# Which value of the strain along [100] under uniaxial stress brings Cd4TeSe2S (Pmm2) to the wanted mean nearest-neighbour distance

I wanted to find the strain along [100] under uniaxial stress at which Cd4TeSe2S (Pmm2) has a mean nearest-neighbour distance of 2.6002 Å (tolerance 0.0006 Å), so I ran UPET 0.3.1 with PET-OMAD-S at several settings. The settings available to me are -3, -1.5, 0, +1.5 and +3 %, and nothing in between.

Starting at 0 %, I got a value of 2.6028 Å. The value so far was too high. Since stretching a crystal usually moves its atoms apart, I knew which side to go to, and the next run at −1.5 % gave 2.5999 Å. That falls within the tolerance, so I did not need further runs. It took two runs in all.